## Tuning the in-plane stress of CaGaAgSb2 (P3m1) by biaxial strain in the (0001) plane

For CaGaAgSb2 (P3m1), we look for the biaxial strain in the (0001) plane that gives an in-plane stress of -0.73 GPa within 0.20 GPa, using PBEsol calculations in GPAW 26.7.0. We restrict the calculations to the settings -2, -1, +1 and +2 %, since the setup admits no others.

The first run, at +2 %, gives 1.52 GPa.
So far the value is too high. We know that more stretching needs more tensile stress. The next run therefore uses +1 % and returns 0.80 GPa.
A straight line through the two latest runs points to about -1.1 %. The closest available setting, -1 %, returns -0.83 GPa.
That meets the tolerance, so no further run is needed.